Finding a crystal with a set effective hole mass among single layers that contain iodine

Which of 10 single layers that contain iodine has an effective hole mass of 0.740 mₑ, within 0.050 mₑ? The effective hole mass is calculated with PBE+D3(BJ) in GPAW, one candidate at a time.

Previous calculations provide the band gap for each candidate, shown in the table.

| candidate | band gap (eV) |
|---|---|
| CuI | 2.0 |
| BiSbI6 | 2.3 |
| CdI2 | 2.4 |
| Sb2IBrO2 | 1.2 |
| Ga2Te2ICl | 1.7 |
| BiI3 | 2.6 |
| SbAsI6 | 2.1 |
| AuI | 1.7 |
| Cd2I3Cl | 2.3 |
| BiTeI | 1.6 |

Among single layers that contain iodine, a larger band gap has mostly gone with a larger effective hole mass in earlier results, and the search uses this. BiSbI6 comes first and gives 1.620 mₑ. Since that is too high, BiTeI, with a smaller band gap of 1.6 eV, is next. Result: 0.743 mₑ. That is the crystal sought. Search complete after two runs.